Density of states near the Fermi level across films with (100) faces that contain boron: looking for a match to the target

This entry follows a search among 8 films with (100) faces that contain boron for a density of states near the Fermi level of 0.671 states/eV per atom, to within 0.005 states/eV per atom. Each candidate was calculated in turn with LDA in SIESTA 5.4.2. For reference, here is the mean nearest-neighbour distance of every candidate, taken from previous calculations.

| candidate | film | mean nearest-neighbour distance (Å) |
|---|---|---|
| Ta7Nb2B6(100) | 9 Å, Nb at the surface | 2.160 |
| Ta7V2B6(100) | 9 Å, V at the surface | 2.134 |
| Ta7Mo2B6(100) | 9 Å, Mo at the surface | 2.150 |
| Co2AuRe3B3(100) | 8 Å, Au at the surface | 2.148 |
| CoReB(100) | 8 Å, Co at the surface | 2.116 |
| Co2PdRe3B3(100) | 8 Å, Pd at the surface | 2.133 |
| Co2PtRe3B3(100) | 8 Å, Pt at the surface | 2.142 |
| Ta3B2(100) | 9 Å, Ta at the surface | 2.160 |

Among films with (100) faces that contain boron, a larger mean nearest-neighbour distance has mostly gone with a lower density of states near the Fermi level in earlier results, and the search uses this.

The search begins with CoReB(100), which gives 0.841 states/eV per atom. Since the value is too high, the next candidate should have a larger mean nearest-neighbour distance. That is Co2PtRe3B3(100), at 2.142 Å, and it yields 0.700 states/eV per atom. Drawing a straight line through the two most recent results gives a mean nearest-neighbour distance of roughly 2.147 Å. Among those left, Co2AuRe3B3(100) (2.148 Å) is nearest, and its result is 0.672 states/eV per atom. This crystal is the one we were looking for, so the search stops here.